The task is to find the strain along [001] under uniaxial stress at which the volume per atom of ScNbNi2 (Pm) reaches 15.401 Å³, within 0.008 Å³. This is answered by calculations with MACE-MPA-0 in MACE. Runs are possible at -3, -1.5, 0, +1.5 and +3 %, and at no intermediate or other setting.

The initial calculation at +1.5 % yields 15.446 Å³.

It is known that stretching a crystal usually gives it more volume. As the value so far is too high, the next setting lies on the side this indicates, and the run at -1.5 % gives 15.378 Å³.

Taking the last two runs and assuming a straight line, the target is expected near -0.5 %. The nearest possible setting is 0 %, and it gives 15.405 Å³.

The target is thus met within the tolerance, and the search concludes after three runs.